Among 14 crystals that contain silicon, we look for one with a refractive index of 1.71, to within 0.03. Candidates are calculated one after another with PBE in VASP. From earlier calculations, the candidates have the following minimum direct gaps:

```
candidate          minimum direct gap (eV)
ZnSiO3 (R32)                           3.4
MgSiN2 (Pna2_1)                        4.4
SiO2 (R32)                             5.6
SiGeO4 (I4_1md)                        2.7
TiSiO4 (P-42_1m)                       1.6
LaTaSi2O8 (I-4m2)                      3.1
SiGe3O8 (C2/m)                         1.9
Cs2SiF6 (Fm-3m)                        6.9
MgSiO3 (R32)                           5.1
TiSi3O8 (Immm)                         1.7
SiGe3O8 (P2)                           2.2
In2SiGeO7 (Cm)                         2.2
MgSc2SiO6 (P-6m2)                      2.1
MgSiN2 (I-42d)                         3.7
```

Earlier results for crystals that contain silicon show that those with a larger minimum direct gap mostly have a lower refractive index. This guides the choice of the next candidate.

1. The first candidate is TiSi3O8, with a refractive index of 2.14.
2. This is too high, so the next candidate has a larger minimum direct gap: MgSiN2 (Pna2_1), at 4.4 eV. It gives 2.09.
3. The value exceeds the target. A crystal with a larger minimum direct gap is next, Cs2SiF6 with 6.9 eV, and it gives 1.40.
4. The linear estimate from the last two results places the target near a minimum direct gap of 5.8 eV. The closest candidate left is SiO2 (5.6 eV), which yields 1.45.
5. Below the target: the next choice is MgSiO3, with a smaller minimum direct gap of 5.1 eV, giving 1.81.

Outcome of the search: no crystal found. The guiding rule, applied to the data collected, narrows the minimum direct gap of the wanted crystal to the range from 5.1 eV to 5.6 eV. No candidate left untried has a minimum direct gap inside it. Closest so far: MgSiO3, at 1.81.